# Finding the biaxial strain in the (0001) plane that gives HfTiSi2C4 (P3m1) a chosen strain normal to the plane

Our question concerns HfTiSi2C4 (P3m1): which biaxial strain in the (0001) plane yields a strain normal to the plane of -0.7 % within 0.2 %? We proceed by running PBE calculations in GPAW. Calculations are available only at -3, -1.5, +1.5 and +3 %, so the answer has to be one of these settings.

Starting at -3 %, we find 1.6 %. The value so far is too high. Since a crystal that is stretched in a plane usually gets thinner across it, the next setting to try is +1.5 %, which gives -0.8 %. This lies within the tolerance, so -0.7 % counts as reached after two runs in total. Interpolation between the calculated points puts the setting for exactly -0.7 % at about +1.31 %.